## Target transverse strain for Na2Se (antifluorite): scan of strain along [001] under uniaxial stress

Calculations with MACE-MPA-0 in MACE 0.3.16 determine the strain along [001] under uniaxial stress that brings the transverse strain of Na2Se (antifluorite) to 0.55 % within 0.06 %. The available settings are limited to -2, -1, +1 and +2 %.

Starting at +2 %, the result is -0.55 %. The value so far is too low. Since a crystal that is stretched in one direction usually shrinks across it, the next setting is +1 %, which gives -0.28 %.

The last two runs, joined by a straight line, put the target near -2.1 %. At -2 %, the closest setting available: 0.56 %. The search is complete after three runs, as this result lies within tolerance.